At which biaxial strain in the (001) plane does the density of Ca4Sb2O (I4/mmm) come to 4.054 g/cm³, within 0.009 g/cm³? I settle this with PBEsol calculations in VASP. The protocol allows runs at -3, -2, -1 and 0 % and at no other settings.

Run 1 is at 0 %. It gives 3.997 g/cm³. The last run left the value too low. Given that stretching a crystal usually lowers its density, the next setting should be −1 %. With it I get 4.054 g/cm³. That meets the target of 4.054 g/cm³ within the tolerance, and the search ends after two runs.